Finding the strain along [100] under uniaxial stress that gives BaPb3O4 (I4mm) a chosen maximum zone-centre phonon frequency without LO shift

Calculations with r2SCAN in the unnamed plane-wave code are used to answer one question: at which strain along [100] under uniaxial stress does BaPb3O4 (I4mm) reach a maximum zone-centre phonon frequency without LO shift of 459.3 cm⁻¹, within 0.6 cm⁻¹? Only a fixed set of settings can be run: -0.75, 0, +0.75 and +1.5 %.

A first calculation at 0 % gives 466.0 cm⁻¹.

We are above the target so far. To learn which way to go, we calculate at -0.75 % as well, which gives 472.2 cm⁻¹.

A straight line through the last two runs reaches the target at about +0.81 %. The nearest available setting is +0.75 %, which gives 462.6 cm⁻¹.

From the last two points, a straight line predicts the target at roughly +1.27 %. At +1.5 %, the nearest available setting, we get 459.3 cm⁻¹.

This meets the target of 459.3 cm⁻¹ within the tolerance. The search took four runs.

For reference, all of these runs are collected in the table that follows. They appear in the order in which they were carried out.

```
strain (%)  max. phonon at Γ, no LO shift (cm⁻¹)
0                                          466.0
-0.75                                      472.2
0.75                                       462.6
1.5                                        459.3
```